This search covers 11 crystals that contain germanium. The target band gap is 2.48 eV, within 0.20 eV. Candidates are calculated one after the other with r2SCANh in VASP. The crystal structures were relaxed beforehand with PBEsol, a different method.

Each candidate's mean atomic mass is already available:

```
candidate,structure,mean atomic mass (u)
MgGeSb2,Pna2_1,85.11
SiGeSn2O8,Cmmm,38.84
SiGe3,Pmn2_1,61.49
HfGeO4,P-42_1m,52.52
SiGe,wurtzite,50.36
GeSnO4,Pmn2_1,42.56
Mg2GeO4,I-42d,26.46
Si2Ge,P3m1,42.93
Ge2N2O,Cmc2_1,37.85
GeO2,P3_221,34.88
Mg4SiGeSn2N8,P1,34.21
```

Among crystals that contain germanium, a higher mean atomic mass mostly goes with a smaller band gap, according to earlier results. We use this to choose the next candidate. Si2Ge is calculated first. The band gap is 1.22 eV. Below the target. Next candidate: Mg4SiGeSn2N8, with a lower mean atomic mass of 34.21 u. Result: 3.35 eV. A linear estimate places the target near a mean atomic mass of 37.77 u. The next candidate is Ge2N2O (37.85 u), the closest of those remaining, with a result of 4.21 eV. This step went away from the target, although the rule of thumb said otherwise. So the mean atomic mass does not explain everything. Ge2N2O is set aside, and the search continues. We are above the target, and a crystal with a higher mean atomic mass comes next: GeSnO4, at 42.56 u. Its result is 2.58 eV. The result is within the tolerance. This crystal is the answer. The search took four runs.